## Screening films with (11-20) faces for a given ionisation energy

Which of these 11 films with (11-20) faces comes to an ionisation energy of 4.447 eV, within 0.060 eV? Each is calculated in turn with HSE03 using VASP. Each crystal structure had been relaxed with PBE beforehand.

Known from earlier work, the band gap of each candidate is shown below.

```
candidate       crystal structure                    film  band gap (eV)
Cd2SeS(11-20)                   –  8 Å, Se at the surface          2.512
Pb5TeS4(11-20)               R-3m                   4.3 Å          2.080
SiC(11-20)                  P-6m2                   9.3 Å          1.153
AlN(11-20)               wurtzite                   4.7 Å          2.951
GaInSb2(11-20)               P3m1                   4.5 Å          1.777
B2SbP(11-20)                 P3m1                   6.9 Å          1.003
AlBN2(11-20)                  R3m                   5.7 Å          3.335
TiSiC2(11-20)                P3m1                   4.9 Å          0.939
AlBSbAs(11-20)                R3m                   7.8 Å          1.092
TlBiSe2(11-20)               R-3m                   4.3 Å          2.133
CdZnS2(11-20)                 R3m                   8.0 Å          2.800
```

The choice of candidate follows a pattern seen earlier for films with (11-20) faces. Where the band gap is larger, the ionisation energy is mostly higher as well. First comes AlBN2(11-20), whose ionisation energy is 5.875 eV. This is too high, so a crystal with a smaller band gap is next: SiC(11-20), with 1.153 eV. It gives 5.357 eV. To lower the result, we choose TiSiC2(11-20), whose band gap of 0.939 eV is smaller. The calculation gives 4.465 eV. This crystal is therefore the one sought, and the search ends after three runs.